Choice of biaxial strain in the (001) plane for a target strain normal to the plane in TiV4Si3 (I4/mcm)

For TiV4Si3 (I4/mcm), the strain normal to the plane is to be brought to 1.2 %, within 0.2 %, by choice of biaxial strain in the (001) plane. Each run is a calculation with PBE in the unnamed plane-wave code. The calculations are restricted to the settings -3, -1.5, +1.5 and +3 %.

A first calculation at +1.5 % returns -0.9 %. The value so far is too low. Since a crystal that is stretched in a plane usually gets thinner across it, the next run uses -3 %. It gives 2.6 %. The linear estimate from the last two runs is about -1.2 %. The next run is at the nearest setting, -1.5 %, and gives 1.1 %. The tolerance is met, so no further run is needed.